For LuAuSn (half-Heusler), we search for the strain along [001] under uniaxial stress that gives a transverse strain of -0.513 % within 0.050 %. The runs use PBE in SIESTA. Calculations are available only at -1.6, -0.8, +0.8 and +1.6 %.

The first run, at -0.8 %, gives 0.278 %. The current result is too high. It is known that a crystal that is stretched in one direction usually shrinks across it. The search therefore moves to +0.8 %, which gives -0.278 %. A linear estimate from the last two runs gives about +1.48 %. We run at +1.6 %, the closest setting, and obtain -0.534 %. This is within the tolerance of the target, so the search stops.